The question was at which biaxial strain in the (001) plane the in-plane stress of MnAg2SnS4 (I-42m) comes to 0.323 GPa, within 0.080 GPa. We answered it with MACE-MPA-0 calculations in MACE. Calculations are available only at -2, -1, +1 and +2 %.

A first calculation at -2 % yielded -0.855 GPa. So far the result is too low. It is known that more stretching needs more tensile stress. The search therefore moves to -1 %. There the value is -0.417 GPa. From the last two runs, a linear estimate puts the target at about +0.7 %. The run at the nearest setting, +1 %, yielded 0.350 GPa. This meets the tolerance. In total, the search required three runs.